Which of 12 crystals that contain chromium has a net spin moment per atom of 1.22 μB, within 0.05 μB? Candidates are calculated one at a time with PBE in Quantum ESPRESSO 7.5.

Known mean nearest-neighbour distances of the candidates, taken from earlier calculations:

| candidate | structure | mean nearest-neighbour distance (Å) |
|---|---|---|
| CrCd2O4 | I4/mmm | 2.003 |
| ScCrO3 | R3c | 2.005 |
| ZnCrAlFe | P4mm | 2.568 |
| CrSb | NiAs type | 2.748 |
| HfCrN2 | P-3m1 | 2.176 |
| La2MgCrO6 | R-3 | 2.038 |
| Cr3FeCoMoB4 | Pm | 2.033 |
| Cr2SiO4 | Fddd | 1.746 |
| ZnCrInFe | P4mm | 2.660 |
| Cr2MoO9 | Cmmm | 1.819 |
| LaCrO3 | cubic perovskite | 2.111 |
| Cr2HF | P-4m2 | 1.843 |

Previous data on crystals that contain chromium link a larger mean nearest-neighbour distance to a larger net spin moment per atom in most cases, and that steers which candidate comes next.

Starting with ZnCrInFe, the result is 1.33 μB.

With the value too high, ZnCrAlFe comes next for its smaller mean nearest-neighbour distance of 2.568 Å, and it gives 1.23 μB.

This is the crystal we were looking for, so the search stops here.